### Reaching a target mean nearest-neighbour distance in AlB3N4 (P-43m) by varying the strain along [111] under uniaxial stress

Goal: a mean nearest-neighbour distance of 1.6427 Å for AlB3N4 (P-43m), within 0.0004 Å, by choosing the strain along [111] under uniaxial stress. Method: PBE, run in Quantum ESPRESSO. Runs are available only at 0, +1.5, +3 and +4.5 %.

The search starts at +4.5 %, which gives 1.6378 Å. The first run used an extreme setting. Its value is too low. Only settings on one side remain. The next run uses +1.5 %. It gives 1.6451 Å. Fitting a straight line to the last two runs gives about +2.5 %. So the next run is at +3 %. It gives 1.6426 Å. This meets the target within the tolerance. The search took three runs.